Search over share of In replaced by Al for a target lattice parameter c of GaInN2 (R-3m)

Using r2SCAN+D3(BJ) in the unnamed code, I searched for the share of In replaced by Al at which GaInN2 (R-3m) has a lattice parameter c of 5.051 Å, within 0.020 Å. Calculations are possible at 0, 33.3, 66.7 and 100 % only, and at no other setting.

The first run, at 66.7 %, gives 5.167 Å. This is above the target. To learn which way to go, I made a second run at 0 % and obtained 5.441 Å. A straight line through the last two runs reaches the target at about 95 %. The nearest setting available is 100 %, which gives 5.042 Å. With this result the search is finished, after three runs in total.